I want to know at which strain along [100] under uniaxial stress the volume per atom of MgZnO2 (Pmc2_1) comes to 12.04 Å³, within 0.01 Å³. To find out, I run PET-OMat-S+D3(BJ) calculations in UPET. The settings at which I am able to carry out runs are -2, -1, 0, +1 and +2 %.

The first run, at +2 %, gives 12.07 Å³. My result is too high at this point. Since stretching a crystal usually gives it more volume, the next setting should be 0 %. It gives 12.01 Å³. A straight line through the last two runs reaches the target at about +1.0 %. The nearest setting available is +1 %, which gives 12.04 Å³. That meets the tolerance, and the search is complete.